## Tuning the density of MoSi2 (I4/mmm) by pressure

Calculations with r2SCAN in VASP 6.6.1 are used to find the pressure that gives MoSi2 (I4/mmm) a density of 6.36 g/cm³, with a tolerance of 0.01 g/cm³. Runs are available at 0, 2.5, 5 and 7.5 GPa and at no intermediate or further settings.

At 0 GPa, the first calculation gives 6.29 g/cm³.

The result so far is too low. Since pressure raises the density, the next run used 2.5 GPa, which gave 6.36 g/cm³. This meets the target within the tolerance. The search stops here, with two runs made in total.